### Finding the share of Si replaced by Ge that gives Si (diamond) the wanted Debye temperature

In this exercise, the share of Si replaced by Ge is varied until the Debye temperature of Si (diamond) lies within 10.0 K of 580.4 K. The Debye temperature is calculated with Tersoff in LAMMPS 22 Jul 2025. For this exercise, the available settings are limited to 0, 25, 62.5, 87.5 and 100 %.

At 87.5 %, the first run gives 397.0 K.

This is too low, and a single run does not show which way to go, so a second run is made at 62.5 %. It gives 431.5 K.

The last step went the right way but not far enough, so the next run is at 25 %. It gives 499.8 K.

Continuing in the same direction, a run at 0 % yields 575.1 K.

With this, the result is within the tolerance and we stop after four runs.